Here the search runs over 11 crystals that contain gallium, seeking a transverse speed of sound of 2.718 km/s within 0.090 km/s. We compute one candidate at a time, with MACE-MPA-0 in MACE.

For each candidate the mean atomic mass is known in advance, as shown in the following table.

| candidate | structure | mean atomic mass (u) |
|---|---|---|
| ScAl3Ga2B2N8 | Cm | 25 |
| AlGa2In2Sb3As2 | Cm | 91 |
| AlGa5N6 | Cm | 38 |
| AlGa2In3P6 | Cm | 58 |
| Ga8As4P3N | R3m | 60 |
| GaIn4AsP4 | Imm2 | 73 |
| GaPt7 | Fm-3m | 179 |
| NbGaO4 | I-4m2 | 38 |
| ScGaO3 | R3c | 33 |
| GaAuO2 | R-3m | 75 |
| ScGa3 | Cu3Au type | 64 |

The choice is guided by what earlier results show for crystals that contain gallium, namely that a higher mean atomic mass mostly comes with a lower transverse speed of sound. The first candidate is GaAuO2, with a transverse speed of sound of 2.221 km/s. Since this falls short, we choose a candidate with a lower mean atomic mass, namely AlGa2In3P6 (58 u). Its result is 2.982 km/s. A linear estimate based on the last two results suggests a mean atomic mass of about 64 u. We therefore calculate ScGa3, whose mean atomic mass of 64 u is the nearest remaining, and find 2.681 km/s. The result for ScGa3, 2.681 km/s, lies within the tolerance, so we stop here.